Exercise: setting the entropy at 298 K of AlN (rock salt) by changing the share of Al replaced by Ti

We want to know at which share of Al replaced by Ti the entropy at 298 K of AlN (rock salt) comes to 15.2 J/(K·mol of atoms), allowing 0.2 J/(K·mol of atoms) either way. PET-OMAD-S calculations in UPET will tell us. The settings you can choose from are 0, 25, 50, 75 and 100 %, and nothing in between can be run.

At 50 %, the first calculation gives 13.1 J/(K·mol of atoms). We are below the target. To find out which direction helps, we run at 75 % as well, which gives 14.1 J/(K·mol of atoms). This is an improvement, but not yet enough, so we continue to 100 % and get 15.2 J/(K·mol of atoms). This lies within the tolerance of the target, so no further runs are needed.